# LuN (rock salt): share of Lu replaced by La required for a given mean nearest-neighbour distance

Calculations with LDA in VASP 6.6.1 are used to find the share of Lu replaced by La at which the mean nearest-neighbour distance of LuN (rock salt) equals 2.59 Å to within 0.01 Å. Calculations are restricted to the settings 0, 25, 50, 75 and 100 %.

At 50 %, the first calculation yields 2.48 Å.
Too low. With one point the trend is unknown, so 100 % is tried next, giving 2.61 Å.
Runs at 50 % and 100 % lie on either side of the target. At 75 %, in between, the value is 2.55 Å.
Outcome: no setting found. The results for the neighbouring settings 75 % and 100 % enclose the target, 2.59 Å, but each lies outside the tolerance. Of the two, 100 % comes closest with 2.61 Å, and interpolating linearly gives the target at roughly 92 %.

The runs described above are listed below in the order in which they were carried out.

```
share replaced (%),mean nearest-neighbour distance (Å)
50,2.48
100,2.61
75,2.55
```